Finding a crystal with a target band gap among films that contain bromine

The task: find, among 12 films that contain bromine, a crystal whose band gap comes within 0.20 eV of 1.29 eV. GPAW 26.7.0 computes one candidate after the other with PBE. Earlier work has calculated the mean nearest-neighbour distance for all candidates. The table lists them.

| candidate | crystal structure | film | mean nearest-neighbour distance (Å) |
|---|---|---|---|
| RbMnBr3(10-10) | P6_3/mmc | 6.6 Å | 2.85 |
| NaAgBrCl(11-20) | R3m | 8.3 Å | 2.68 |
| TiBrCl(100) | P4/nmm | 11.5 Å | 2.61 |
| Ge4Br(0001) | – | 13 Å, H-capped, Br at the surface | 2.43 |
| CsGeBr3(11-20) | R3m | 16.0 Å | 2.80 |
| Sn3Br(111) | – | 12 Å, H-capped, Br at the surface | 2.69 |
| TlBr(001) | rock salt | 13.5 Å | 3.19 |
| Li2BrCl(110) | P4/mmm | 10.7 Å | 2.55 |
| Ge3Br(0001) | – | 10 Å, H-capped, Br at the surface | 2.41 |
| CrCuAsBr(11-20) | R3m | 7.4 Å | 2.40 |
| NaBr(110) | rock salt | 4.3 Å | 2.81 |
| CdBiS2Br(100) | C2/m | 6.6 Å | 2.59 |

Earlier data on films that contain bromine suggest that the mean nearest-neighbour distance and the band gap rise together: a larger mean nearest-neighbour distance mostly comes with a larger band gap. The choice of candidates follows this.

The first candidate is TlBr(001), and its band gap comes out at 2.66 eV. Too high. We turn to RbMnBr3(10-10), whose mean nearest-neighbour distance is smaller at 2.85 Å, and obtain 1.30 eV. With that, the search finds its crystal and ends.